Screening crystals of space group P-4m2 by minimum direct gap

We search 12 crystals of space group P-4m2 for a minimum direct gap of 3.22 eV, allowing 0.08 eV. One candidate at a time is calculated with B3LYP in VASP. The crystal structures had been relaxed with PBEsol before these calculations.

The mean atomic mass of each candidate is already known and is listed below.

| candidate | mean atomic mass (u) |
|---|---|
| LiIn3Sb2Te2 | 106 |
| AlBAs2 | 47 |
| InBN2 | 38 |
| Al2SbAs | 63 |
| TiGeO4 | 31 |
| MgZnTe2 | 86 |
| NaIn3Sb2Te2 | 108 |
| Si7Ge8Sn | 56 |
| Zn2SeS | 60 |
| GaIn3N4 | 59 |
| Y3GaN4 | 49 |
| Ga2SbP | 73 |

Guide for the search: in earlier results for crystals of space group P-4m2, a higher mean atomic mass mostly came with a smaller minimum direct gap. For the first candidate, TiGeO4, the result is 4.03 eV. Too high, so we move to a higher mean atomic mass. For Y3GaN4, with 49 u, the result is 3.25 eV. This is the crystal sought. It was found after two runs.